### MgZn4O5 (I-4m2): search over pressure for a target lattice parameter c

Goal: a lattice parameter c of 22.394 Å (within 0.020 Å) for MgZn4O5 (I-4m2), to be reached by adjusting the pressure. All runs used PET-OMat-S+D3(BJ) in UPET 0.3.1. The runs were limited to 0, 2.5, 5 and 7.5 GPa. No other settings were possible.

Run 1 was made at 0 GPa and gave 22.826 Å. Result too high. Because pressure usually shortens the lattice parameters, the search moved to 5 GPa, which returned 22.528 Å. The last two results, joined by a straight line, put the target near 7.2 GPa. The next run was at 7.5 GPa, the closest available, and gave 22.386 Å. The result lay within the tolerance, so the search stopped there.